The task is to find the pressure at which YNbTe2Se2 (P-6m2) has a lattice parameter a of 3.8051 Å, within 0.0090 Å. Calculations with r2SCAN+D3(BJ) in GPAW 26.7.0 provide the answer. You can run the calculation only at 0, 2, 4, 6 and 8 GPa.

At 2 GPa, the first calculation yields 3.8506 Å.

So far the result is too high. We know that pressure usually shortens the lattice parameters. This tells us which side to search, and the next run uses 6 GPa, which gives 3.7563 Å.

A linear estimate from the last two runs points to about 3.9 GPa. You take the closest setting, 4 GPa, and get 3.8011 Å.

The value is within the tolerance, and the search ends after three runs.